Calculations with PBE in VASP are used to locate the pressure at which the mean nearest-neighbour distance of Ni2Cu3AgSn2 (Amm2) equals 2.5815 Å to within 0.0040 Å. Runs are available only at 0, 4, 8, 12 and 16 GPa.

At 16 GPa, the starting point, the result is 2.5662 Å. Because pressure usually brings the atoms closer together, a value that is too low calls for a move toward 12 GPa. That run gives 2.5824 Å. The search is complete after two runs, since this value is within the tolerance. Interpolation gives about 12.22 GPa as the setting for exactly 2.5815 Å.